Which of 9 films that contain selenium reaches an electron affinity of 4.482 eV within 0.050 eV? I address this with LDA calculations in VASP, one candidate after another. For the crystal structures, I relied on a prior relaxation performed with PBEsol. I start from the band gap values of the candidates, known from earlier calculations and collected in the following table.

```
candidate          crystal structure                    film  band gap (eV)
MgZnSe2(11-20)                  P3m1                   6.1 Å          2.380
Zn2SeS(11-20)                   P3m1                   3.9 Å          2.854
ZnBe2CdTe3Se(010)                 Cm                  10.3 Å          1.883
CdHgTeSe(11-20)                 P3m1                   6.7 Å          1.201
HgCdSe2(11-20)                  P3m1                   8.7 Å          1.022
LiAsSe2(110)                    C2/m                  16.2 Å          0.250
Ge5Te2Se2S(010)                   Cm                   8.0 Å          0.478
Ca3Mo3Se4O8(001)                   –  8 Å, Se at the surface          0.925
AlAgSeS(010)                      Cc                   8.2 Å          1.740
```

Since earlier results for films that contain selenium mostly pair a larger band gap with a smaller electron affinity, I use the band gap to pick which candidate to try. I begin with MgZnSe2(11-20) and find an electron affinity of 3.778 eV. Too low. A crystal with a smaller band gap comes next, namely CdHgTeSe(11-20) at 1.201 eV, which gives 4.496 eV. I therefore take this crystal as the one I was looking for, since its result meets the target within the tolerance. In total I made two runs.